For KGeAsCl2 (P-6m2), the pressure is varied until the mean nearest-neighbour distance comes to 2.6514 Å, within 0.0050 Å. The calculations use PBE in VASP. Only the settings 0, 1.5, 3 and 4.5 GPa are available for runs.

Run 1, at 0 GPa: 2.6956 Å.

The search moves to 3 GPa, because the value is too high and pressure usually brings the atoms closer together. At 3 GPa the result is 2.6185 Å.

From the last two runs, a linear estimate gives roughly 1.7 GPa. The closest setting that can be used is 1.5 GPa. It yields 2.6521 Å.

This matches the target within tolerance. Three runs in total.

The following table gives all runs in the order in which they were carried out.

\begin{tabular}{lr}
\hline
pressure (GPa) & mean nearest-neighbour distance (Å) \\
\hline
0 & 2.6956 \\
3 & 2.6185 \\
1.5 & 2.6521 \\
\hline
\end{tabular}